We want to find the pressure at which the change in volume per atom of NaLi2F3 (Immm) comes to -8.960 %, to within 0.300 %, using SevenNet-l3i5 calculations in SevenNet. The setup allows runs at 1.5, 3, 4.5 and 6 GPa only, and nothing in between.

Our first calculation was done at 1.5 GPa. It gives -2.596 %. The first run already used the setting at the end of the range, and its value came out too high. Only settings on one side remain, so the next run used 4.5 GPa, which gave -6.949 %. A straight line through the last two runs reaches the target at about 5.9 GPa. The nearest setting available is 6 GPa, and it gives -8.811 %. The value is within the tolerance, and we stopped the search at this point, after three runs in total.